Calculations with PBEsol in the unnamed code were used to determine the strain along [010] under uniaxial stress at which the minimum optical phonon frequency of TaPO4 (Cmmm) reaches 154.6 cm⁻¹, within 2.0 cm⁻¹. No settings other than 0, +1, +2 and +3 % were considered in the calculations.

First, a run at 0 % is performed, giving 124.5 cm⁻¹. A value that was too low was obtained in the first run, which used one of the two extreme settings. The remaining candidates all lay on one side, and +2 % was taken next. The result was 155.7 cm⁻¹. This value lies within the tolerance, so the search was concluded after two runs.